Which strain along [100] under uniaxial stress gives Zr2TiSiO8 (Cmmm) the wanted density

At which strain along [100] under uniaxial stress does the density of Zr2TiSiO8 (Cmmm) reach 4.87 g/cm³, within 0.01 g/cm³? We answer this with PBE calculations in the unnamed plane-wave code. The choice of settings is limited to -3, -2, -1 and 0 %.

We start at 0 % and obtain 4.79 g/cm³. It is known that stretching a crystal usually lowers its density. The value so far is too low, so the next run uses -2 %, with a result of 4.85 g/cm³. The linear estimate from the last two runs is about -2.7 %. We use the closest setting, -3 %, and get 4.87 g/cm³. The result lies within the tolerance, and the target of 4.87 g/cm³ is met after three runs.

The table below lists all runs described above, in the order in which they were made.

| strain (%) | density (g/cm³) |
|---|---|
| 0 | 4.79 |
| -2 | 4.85 |
| -3 | 4.87 |